The target is a Poisson's ratio of 0.386 ± 0.001 for CaCN2 (R-3m). The biaxial strain in the (0001) plane is varied, and each setting is evaluated with PBEsol in Quantum ESPRESSO. Of all conceivable settings, runs are possible only at -0.75, 0, +0.75 and +1.5 %.

An initial calculation at +0.75 % resulted in 0.375. Being below the target, this value calls for a second run to show which way to go. At 0 %, 0.380 was obtained. A linear estimate from the last two results places the target near -0.90 %. The closest available setting is -0.75 %, which gave 0.386. With this result inside the tolerance, the search was concluded after three runs.